Selection of a crystal by band gap from crystals of space group Pm

The task was to identify which of 11 crystals of space group Pm has a band gap of 3.1 eV within 0.1 eV. The band gap was computed successively for individual candidates with HSE06 in VASP. Prior to these calculations, the geometries were relaxed with PBE. The following table gives the known mean atomic mass of each candidate.

| candidate | mean atomic mass (u) |
|---|---|
| TiSi2SnO8 | 29.23 |
| MgZn2CdO4 | 41.43 |
| ScIn2BN4 | 42.68 |
| TaNbV2O10 | 38.27 |
| Ga8As7P | 69.58 |
| ZrHfTi2O8 | 41.12 |
| In8As7P | 92.12 |
| La2LuScO6 | 59.37 |
| Al2In2SbAs2P | 73.27 |
| BaTiSO2 | 49.85 |
| Al8As7P | 48.21 |

Earlier results for crystals of space group Pm show that those with a higher mean atomic mass mostly have a smaller band gap. This trend was used to guide the choice among the candidates.

1. The search started with BaTiSO2, whose band gap comes out as 2.8 eV.
2. To raise the result, we selected a crystal with a lower mean atomic mass: Al8As7P, at 48.21 u. Its calculation yields 2.1 eV.
3. Contrary to the rule of thumb, the result for Al8As7P moved away from the target, indicating that the mean atomic mass is not the only factor. Since the result is too low, TaNbV2O10, whose mean atomic mass is lower at 38.27 u, was calculated next, giving 3.1 eV.

The result lies within the tolerance, and this crystal is therefore the one sought.